The task is to find the share of O replaced by N at which YAlO3 (R32) has a lattice parameter a of 5.362 Å, to within 0.001 Å. The answer is sought through PBEsol calculations in the unnamed plane-wave code. Only the settings 0, 2.38, 4.17 and 16.67 % may be used for the runs.

Starting at 2.38 %, one obtains 5.339 Å.

This is too low, and a single run cannot show which way to move, so a second run is made at 0 %. It gives 5.335 Å.

Drawing a straight line through the two latest results gives roughly 16.1 %. The run is made at 16.67 %, the nearest available, and returns 5.362 Å.

The result meets the target within the tolerance, and the search stops here, after three runs.

The complete sequence of runs is tabulated below.

```
share replaced (%)  a (Å)
2.38                5.339
0                   5.335
16.67               5.362
```